Locating the target maximum gap near the Fermi level in a screen of germanium-doped crystals

The task is to find, among 11 germanium-doped crystals, one with a maximum gap near the Fermi level of 0.360 eV within 0.080 eV. The maximum gap near the Fermi level is calculated with LDA in CP2K, candidate by candidate. The distance to the site's neighbours of each candidate is known from earlier calculations:

```
candidate  crystal structure                      defect  mean distance to neighbours (Å)
P3N5                    Imm2  Ge-doped, cell of 32 atoms                           1.7711
Sn2SeS3                 P3m1  Ge-doped, cell of 24 atoms                           2.5041
Al5AsP4                  R3m  Ge-doped, cell of 30 atoms                           2.4121
Al2InAs3                C222  Ge-doped, cell of 24 atoms                           2.4801
GaIn2P3                 P3m1  Ge-doped, cell of 24 atoms                           2.3667
AlBiO3                   R3c  Ge-doped, cell of 40 atoms                           1.8872
Sc2AlGaN4                I-4  Ge-doped, cell of 32 atoms                           1.8590
ZnSiP2                 I-42d  Ge-doped, cell of 32 atoms                           2.2988
GaSe                     R3m  Ge-doped, cell of 28 atoms                           2.5136
Si4SnC5                 P3m1  Ge-doped, cell of 40 atoms                           1.9230
Al5InSb6                  Pm  Ge-doped, cell of 24 atoms                           2.4659
```

Earlier results show that for germanium-doped crystals the distance to the site's neighbours and the maximum gap near the Fermi level mostly move in opposite directions: a larger distance to the site's neighbours, a smaller maximum gap near the Fermi level. The choice follows this rule.

We start with Ge-doped Al5AsP4. Its maximum gap near the Fermi level comes out as 0.903 eV.

Too high. We move to a larger distance to the site's neighbours and take Ge-doped GaSe (2.5136 Å), which gives 0.368 eV.

The calculation for Ge-doped GaSe gives 0.368 eV, meeting the target. The search ends after two runs.